Which of 9 crystals of space group I4mm has a mean nearest-neighbour distance of 2.56 Å, within 0.02 Å? I calculate the mean nearest-neighbour distance with PET-OMat-S in UPET, one candidate at a time.

For each candidate I already have the mean atomic mass, shown in the table below.

| candidate | mean atomic mass (u) |
|---|---|
| Hf3VCN3 | 80.06 |
| Ti2CrC2N | 30.96 |
| HfWSe5 | 108.17 |
| AlWAs | 95.25 |
| SrLaGaO4 | 51.46 |
| TiWSe5 | 89.51 |
| CdRhGe3 | 86.64 |
| ZrWSe5 | 95.70 |
| AgAu5Pt6 | 188.60 |

Among crystals of space group I4mm, earlier results show that a higher mean atomic mass mostly comes with a larger mean nearest-neighbour distance. So I use the mean atomic mass to decide which candidate to try.

The first candidate is SrLaGaO4, and its mean nearest-neighbour distance comes out as 2.13 Å. Too low. The next candidate should have a higher mean atomic mass, so I pick HfWSe5 (108.17 u), which gives 2.42 Å. This is too low, so I take a crystal with a higher mean atomic mass next: AgAu5Pt6, whose mean atomic mass is 188.60 u. It gives 2.82 Å. At this point I have to report that the search found nothing. From the rule I followed and the results collected, the mean atomic mass of the wanted crystal should lie between 108.17 u and 188.60 u. No candidate still on my list has a mean atomic mass in that range. For comparison, the closest result was HfWSe5's, 2.42 Å.